The aim is to find the strain along [100] under uniaxial stress at which the transverse strain of WMoN2 (Pmm2) reaches -0.435 %, within 0.050 %. This is determined by calculations with PBEsol in Quantum ESPRESSO. Only the settings -2, -1, +1 and +2 % can be used for the runs.

Starting at -1 % gave 0.214 %. As the result is too high and a crystal that is stretched in one direction usually shrinks across it, the search was moved accordingly. With +1 %, -0.240 % was obtained. A straight line through the last two runs reaches the target at about +1.9 %. The nearest available setting, +2 %, gave -0.466 %. This lies within the tolerance, and the search was completed.

The runs are summarised below in chronological order.

| strain (%) | transverse strain (%) |
|---|---|
| -1 | 0.214 |
| 1 | -0.240 |
| 2 | -0.466 |